Finding a wanted change in volume per atom among point defects in crystals that contain arsenic

The question is which of 15 point defects in crystals that contain arsenic has a change in volume per atom of -2.2 %, within 0.2 %. I calculated the change in volume per atom for one candidate at a time, with SevenNet-0 in SevenNet 0.13.0.

Earlier calculations give the distance to the site's neighbours of each candidate. Here they are:

| candidate | crystal structure | defect | mean distance to neighbours (Å) |
|---|---|---|---|
| AlIn2SbAs2 | P3m1 | Ge-doped, cell of 24 atoms | 2.7182 |
| Al3Ga4As5P2 | R3m | Si-doped, cell of 42 atoms | 2.4184 |
| Al2Ga4AsP5 | Cm | 25% Sn | 2.5577 |
| In2AsP | P-4m2 | 6.25% Cd | 2.6258 |
| AlGa4As5 | R3m | Fe-doped, cell of 30 atoms | 2.2975 |
| Nb2AsC | P6_3/mmc | 25% N | 2.2300 |
| AlGaSbAs | R3m | O-doped, cell of 28 atoms | 2.1799 |
| Ga7AsP6 | Imm2 | Ge-doped, cell of 28 atoms | 2.4126 |
| Al4GaAs5 | Cm | Pb-doped, cell of 50 atoms | 2.7775 |
| FeAsS | P2_1/c | Sn-doped, cell of 36 atoms | 2.5229 |
| In5AsP4 | R3m | 8.33% S | 2.6471 |
| Cd2As2O7 | C2/m | Cl-doped, cell of 33 atoms | 2.9581 |
| In4SbAs3 | Amm2 | 16.7% Sn | 2.7805 |
| Ca2AsH | P4/mmm | P-doped, cell of 32 atoms | 3.0239 |
| Li2Mg3As2S | P4/mmm | Sb-doped, cell of 32 atoms | 2.9133 |

The choice was guided by earlier results for point defects in crystals that contain arsenic. In those, a larger distance to the site's neighbours mostly came with a larger change in volume per atom.

I started with Pb-doped Al4GaAs5, which gives 2.0 %. The result is above the target. I moved to a crystal with a smaller distance to the site's neighbours, O-doped AlGaSbAs with 2.1799 Å. It comes out at -3.0 %. A straight line through the last two results puts the target at a distance to the site's neighbours of about 2.2755 Å. Fe-doped AlGa4As5 comes nearest among those left, at 2.2975 Å. It gives -2.1 %. That settles it, after three runs in total.